## Tuning the minimum direct gap of Y2Sc3Al3N8 (Cm) by biaxial strain in the (010) plane

For Y2Sc3Al3N8 (Cm), we look for the biaxial strain in the (010) plane that gives a minimum direct gap of 1.358 eV, accepting a deviation of 0.010 eV. The runs are done with VASP at the r2SCAN level. Keep in mind that calculations are possible at -2.4, -1.6, -0.8 and 0 % and at no other settings.

Run 1 is made at 0 %. Result: 1.617 eV. The first run used a setting at one end of the available range, and its result came out too high. Only settings on one side are left to try, so the next run uses -1.6 %. It gives 1.476 eV. A straight line through the two latest points gives about -2.94 %. We run the nearest available setting, -2.4 %, and get 1.352 eV. That is close enough to the target, and no further run is needed.

The following table summarises the runs in the sequence in which they were performed.

| strain (%) | minimum direct gap (eV) |
|---|---|
| 0 | 1.617 |
| -1.6 | 1.476 |
| -2.4 | 1.352 |